This section records a search for the strain along [0001] under uniaxial stress at which the density of GdO (zinc blende) equals 7.68 g/cm³ to within 0.01 g/cm³. All runs used PBEsol in VASP. My runs can be set up at 0, +1.2, +2.4 and +3.6 % and nowhere else.

The first run, at +2.4 %, gives 7.59 g/cm³. The current value is too low. From physics, stretching a crystal usually lowers its density. The next setting is therefore +1.2 %, and there the value is 7.63 g/cm³. A straight line through the two latest runs points to about −0.3 %. The nearest available setting is 0 %, where I obtained 7.68 g/cm³. The result meets the target of 7.68 g/cm³ within the tolerance, so the search ends after three runs.

For reference, I give every run in the table below, in the order of calculation.

| strain (%) | density (g/cm³) |
|---|---|
| 2.4 | 7.59 |
| 1.2 | 7.63 |
| 0 | 7.68 |